### Locating the biaxial strain in the (001) plane at which Co2NiSn2S2 (C2/m) attains a target volume per atom

Using GPAW 26.7.0 at the PBE level, we search for the biaxial strain in the (001) plane at which Co2NiSn2S2 (C2/m) attains a volume per atom of 15.859 Å³, to within 0.020 Å³. The settings considered here are limited to -2.25, -1.5, -0.75 and 0 %.

The first calculation, at 0 %, gives 16.132 Å³.

The present value is too high. Because stretching a crystal usually gives it more volume, the appropriate next setting is -1.5 %, and this yields 15.864 Å³. Agreement with 15.859 Å³ is thus achieved within the tolerance, concluding the search after two runs.